## Finding the pressure at which P (Pm-3m) reaches a target mean nearest-neighbour distance

At which pressure does the mean nearest-neighbour distance of P (Pm-3m) reach 2.400 Å, within 0.003 Å? Calculations with r2SCAN+D3(BJ) in the unnamed code answer this. Calculations can be done at 0, 2.5, 5 and 10 GPa and at no other setting.

The first value, obtained at 0 GPa, is 2.416 Å.
It is known that pressure usually brings the atoms closer together. With the current value too high, the search continues at 5 GPa, which yields 2.387 Å.
The last two runs, joined by a straight line, point to about 2.8 GPa. At 2.5 GPa, the nearest setting available, the result is 2.401 Å.
With this value the target of 2.400 Å is met, and no further run is needed.